Search among 14 crystals of space group P4/nmm for a density of states near the Fermi level of 0.25 states/eV per atom, within 0.02 states/eV per atom. Each density of states near the Fermi level is calculated separately, with LDA in SIESTA.

From earlier calculations, the volume per atom is known for every candidate. It is listed below.

| candidate | volume per atom (Å³) |
|---|---|
| HfAg | 18.1 |
| TiVC | 11.2 |
| BaNiS2 | 20.2 |
| MnS | 15.5 |
| CuW | 13.5 |
| TiCu | 13.3 |
| HfAu | 18.2 |
| InBi | 29.0 |
| Sb2POF | 16.8 |
| TaPd | 15.7 |
| RhRu | 13.2 |
| Cd2TeSe | 24.2 |
| NbRuN | 12.3 |
| HfNbN | 13.5 |

For crystals of space group P4/nmm, a larger volume per atom mostly goes with a lower density of states near the Fermi level. We use this to pick the next candidate.

The search begins with BaNiS2, whose density of states near the Fermi level is 0.46 states/eV per atom. Too high. Next comes a crystal with a larger volume per atom, Cd2TeSe (24.2 Å³). Result: 0.33 states/eV per atom. The result is above the target. So the next pick is InBi, with a larger volume per atom of 29.0 Å³. It gives 0.26 states/eV per atom. InBi gives 0.26 states/eV per atom. This meets the target of 0.25 states/eV per atom. The search took three runs.